The question addressed here is at which pressure the lattice parameter a of HfTiSi4 (F222) comes to 4.86 Å within 0.01 Å. Calculations with PET-OMat-S in UPET 0.3.1 provide the answer. Calculations are available only at the settings 0, 2.5, 5 and 7.5 GPa.

Starting at 0 GPa, the calculation returns 4.95 Å. It is known that pressure usually shortens the lattice parameters. As the result so far is too high, the search moves to 2.5 GPa, where the value is 4.92 Å. The last two runs, joined by a straight line, point to roughly 7.5 GPa. At 7.5 GPa, the closest setting that can be used, the result is 4.86 Å. This satisfies the tolerance, which concludes the search.

The runs are summarized below in the sequence in which they were made.

```
pressure (GPa)  a (Å)
0                4.95
2.5              4.92
7.5              4.86
```